For AlInP2 (P-4m2), a band gap of 0.97 eV is wanted, with a tolerance of 0.01 eV. The thickness of a film with (100) faces is changed from run to run, and the band gap is calculated each time with optB86b-vdW in VASP 6.6.1. For the relaxation of the crystal structures, which was done before these calculations, r2SCAN had been used. Calculations can be run only at the following settings: 6, 10, 14 and 18 Å.

The first run is made at 18 Å, and a value of 1.09 eV is obtained.

The first run was made at an end of the range, and the value obtained was too high. Only the settings on one side therefore remain, so 10 Å is tried next. It gives 0.97 eV.

The difference from the target, 0.97 eV, is now within the tolerance, so the search can be ended.